### Search among crystals that contain bromine for a specified value of the density

Calculations with PET-OMat-S in UPET are used to find, among 12 crystals that contain bromine, a crystal whose density equals 2.6 g/cm³ to within 0.1 g/cm³. Only one candidate is calculated at a time.

For all candidates, the mean atomic mass is available beforehand. The values are listed below.

\begin{tabular}{lr}
\hline
candidate & mean atomic mass (u) \\
\hline
Na2BrCl (P4/mmm) & 40 \\
Cs2AgSbBr6 (Fm-3m) & 97 \\
RbMnBr3 (P6\_3/mmc) & 76 \\
Au4BrN (P-43m) & 147 \\
VCuBr2F (P2/m) & 59 \\
K2AgSbBr6 (Fm-3m) & 79 \\
TlBr (rock salt) & 142 \\
CsRbSn2Br6 (P4/mmm) & 94 \\
LaCeBr6 (P-6) & 95 \\
Sr4GeBr4 (P-43m) & 83 \\
Ca2AsBr (P3m1) & 59 \\
SrBrF (P4/nmm) & 62 \\
\hline
\end{tabular}

Among crystals that contain bromine, earlier results indicate that the density is mostly higher where the mean atomic mass is higher. This trend was used in selecting candidates.

1. The first candidate is CsRbSn2Br6, for which a density of 3.8 g/cm³ is obtained.
2. As the value exceeds the target, a candidate with a lower mean atomic mass is chosen, namely RbMnBr3 (76 u), which yields 3.8 g/cm³.
3. This result is too high, so a crystal with a lower mean atomic mass is taken next: VCuBr2F, with a mean atomic mass of 59 u. It gives 4.5 g/cm³.
4. The result for VCuBr2F moved away from the target, contrary to the rule of thumb, so the mean atomic mass alone does not determine the outcome. The search is continued. A crystal with a lower mean atomic mass is required because the result lies above the target. Na2BrCl, with a mean atomic mass of 40 u, is calculated next and gives 2.6 g/cm³.

This crystal is thus the one sought, and no further candidates were calculated. In total, four runs were made.